The aim is the shear strain between [1-100] and [0001] that brings the mean nearest-neighbour distance of MnCo2CuGe2 (P-3m1) to 2.396 Å within 0.001 Å. The calculations use PBEsol in GPAW 26.7.0. Calculations are available only at 0, +2.25, +4.5 and +6.75 %.

At 0 %, the first calculation yields 2.405 Å. Because the first run, at the end of the range, produced a value above the target, the search continued on the only side left. The run at +2.25 % gave 2.404 Å. Since the last step approached the target without reaching it, we go further, to +4.5 %, and obtain 2.401 Å. A straight line through the last two runs reaches the target at about +8.2 %. The nearest available setting, +6.75 %, gives 2.394 Å. Between +4.5 % and +6.75 %, two adjacent settings, the result passes through 2.396 Å without either run falling within the tolerance. The search thus ends without a match. The nearest result, 2.394 Å, belongs to +6.75 %, and interpolation places the target at about +6.1 %.